Calculations with PBEsol in GPAW, made one candidate at a time, are used to find which of 10 crystals that contain sulfur reaches a minimum direct gap of 0.73 eV, within 0.04 eV. The crystal structures had already been relaxed with PBE before these calculations were made. What we do know beforehand is the mean atomic mass of every candidate, as follows.

```
candidate    structure  mean atomic mass (u)
MgZnSeS           Pmm2                    50
MgZn2HgS4         P3m1                    60
Na2Bi2SeS3        Imm2                    80
SnS               Pnma                    75
Sc2CS             P3m1                    33
CoSbS            P2_13                    71
TaNbS5              Cm                    62
SnSeS       I2_12_12_1                    77
CaSO4           Pmn2_1                    23
Zn2SeS              Cm                    60
```

The choice is guided by what earlier results show for crystals that contain sulfur: those with a higher mean atomic mass mostly have a smaller minimum direct gap.

We start with TaNbS5, which gives 0.78 eV. Too high, so we turn to a higher mean atomic mass, choosing CoSbS (71 u), which gives 0.73 eV. This is the crystal being sought, so the search ends here.